At which strain along [11-20] under uniaxial stress does the mean nearest-neighbour distance of Al2SbP (P3m1) reach 2.444 Å, within 0.001 Å? This section answers the question with PBEsol calculations in VASP. You may choose only among -3, -2, -1 and 0 %, since no other settings can be run.

As a starting point, we take 0 %. The result is 2.452 Å. At this point the value is too high. It is known that stretching a crystal usually moves its atoms apart, so the search moves to −2 %. The result there is 2.443 Å. With this result close enough to 2.444 Å, the search ends after two runs.